**A screen of crystals that contain oxygen for a chosen minimum direct gap**

We want to find which of 10 crystals that contain oxygen has a minimum direct gap of 5.633 eV, within 0.100 eV. We calculate the minimum direct gap for one candidate at a time with PBEsol+D3 in GPAW 26.7.0. The crystal structures come from an earlier relaxation with PBEsol. Before the search, we collect the known mean atomic mass of every candidate in a table.

```
candidate,mean atomic mass (u)
CaZn3O4 (P3m1),37.5
BiO2 (C2/c),80.3
Si2GeO6 (C222),25.0
SnO2 (P4_2/mnm),50.2
LiAl4Cu3O8 (C2),27.1
SiO2 (C222_1),20.0
Cu4SeO (P-43m),58.2
Cs2PbO3 (Cmc2_1),86.8
Al2GaInO6 (Pm),33.5
Be4TeO7 (F-43m),23.0
```

For crystals that contain oxygen, earlier results link a higher mean atomic mass to a smaller minimum direct gap in most cases, and this guides the choice. We begin the search with Be4TeO7. Its minimum direct gap comes out as 1.387 eV. With the result below the target, we turn to a lower mean atomic mass. The candidate SiO2 has a mean atomic mass of 20.0 u and gives 5.632 eV. The search stops here, after two runs, because this crystal meets the target closely enough.